# Finding the pressure that gives LiNbO3 (R-3c) the wanted minimum direct gap

Using PBE in CP2K, we look for the pressure at which the minimum direct gap of LiNbO3 (R-3c) equals 2.720 eV to within 0.008 eV. Each crystal structure was first relaxed with PBEsol, and the calculations started from these geometries. Keep in mind that calculations are available only at 0, 4, 8, 12 and 16 GPa, so the answer has to be one of these settings.

The calculation at 0 GPa comes out at 2.671 eV. A value that is too low at an extreme setting leaves only one direction open. Accordingly, 8 GPa was examined next, and it gave 2.756 eV.

From the last two runs, a linear estimate gives roughly 4.6 GPa. The closest available choice is 4 GPa, where we find 2.716 eV. That is close enough to the target of 2.720 eV, and the search ends after three runs.